The question is which of 13 crystals that contain beryllium has an effective hole mass of 1.7 mₑ, within 0.1 mₑ. The effective hole mass is calculated with mBJ in VASP, for one candidate at a time. All structures had first been relaxed with PBEsol.

Earlier calculations give the minimum direct gap for every candidate. They are listed below.

| candidate | structure | minimum direct gap (eV) |
|---|---|---|
| Zn2BeSeS2 | P3m1 | 3.3 |
| ZnBeTeSe | P3m1 | 2.6 |
| BeSnO2 | I-42d | 1.3 |
| ZnBe3Se2S2 | P3m1 | 4.5 |
| MgBe2H6 | C222 | 7.4 |
| LiBeSb | P4/nmm | 1.1 |
| BeCd2Se3 | I-4m2 | 2.3 |
| BeTe | zinc blende | 4.2 |
| LiBeP | P4/nmm | 2.2 |
| BeCdF4 | Cmmm | 7.6 |
| RbBe2BO3F2 | R32 | 9.9 |
| KBe2BO3F2 | R32 | 10.1 |
| MgBeSe2 | P3m1 | 3.8 |

The choice is guided by earlier results. For crystals that contain beryllium, those with a larger minimum direct gap mostly show a larger effective hole mass.

LiBeSb is the first candidate. Its effective hole mass is 0.3 mₑ. This falls short of the target. The next crystal, ZnBe3Se2S2, has a larger minimum direct gap of 4.5 eV. Its result is 0.6 mₑ. This lies below the target. A crystal with a larger minimum direct gap is tried next: MgBe2H6, at 7.4 eV. The result is 1.7 mₑ. The value is close enough to 1.7 mₑ. This crystal is therefore the answer.